# Screening crystals that contain silicon for a target band gap

Using GPAW with GLLB-SC, 9 crystals that contain silicon are screened one at a time for a band gap of 8.82 eV, within 0.30 eV. Prior to the calculations, each structure was relaxed with LDA.

Already available for all candidates is the mean atomic mass, shown below.

| candidate | mean atomic mass (u) |
|---|---|
| HfSi3O8 (C2/m) | 32.56 |
| Si2Ge3Sn (Imm2) | 65.46 |
| ZnSiN2 (Pna2_1) | 30.37 |
| Si2GeO6 (C222) | 24.98 |
| Si2N2O (Cmc2_1) | 20.04 |
| ZnSiN2 (R3m) | 30.37 |
| SiGeO4 (C2) | 27.45 |
| HfSiO4 (I-4m2) | 45.10 |
| SiO2 (P3_221) | 20.03 |

For crystals that contain silicon, earlier results link a higher mean atomic mass to a smaller band gap in most cases. The choice of candidates follows that trend.

The first candidate is ZnSiN2 (Pna2_1), and its band gap comes out as 5.55 eV. Too low. Moving to a lower mean atomic mass, the next candidate is Si2N2O (20.04 u), which gives 8.18 eV. Next, SiO2 (P3_221), picked for its lower mean atomic mass of 20.03 u because the last value was too low. It returns 9.97 eV. After three runs, the search ends without a candidate. The guiding rule and the data collected place the required mean atomic mass between 20.03 u and 20.04 u, and no remaining untried candidate lies there. Closest result: Si2N2O, with 8.18 eV.